Which pressure brings LiPN2 (I-42d) to the set volume per atom

This search looks for the pressure that brings the volume per atom of LiPN2 (I-42d) to 8.509 Å³, within 0.050 Å³, using PBEsol in VASP. We can run at 0, 5, 10, 15 and 20 GPa, nothing in between.

At 0 GPa the result is 9.299 Å³. Pressure lowers the volume per atom. With the current value too high, that points to 10 GPa, which gives 8.730 Å³. By a straight line through the last two points, the target lies at about 13.9 GPa. The run at 15 GPa, the closest setting available, gives 8.500 Å³. The search ends with this run, as the result lies within the tolerance.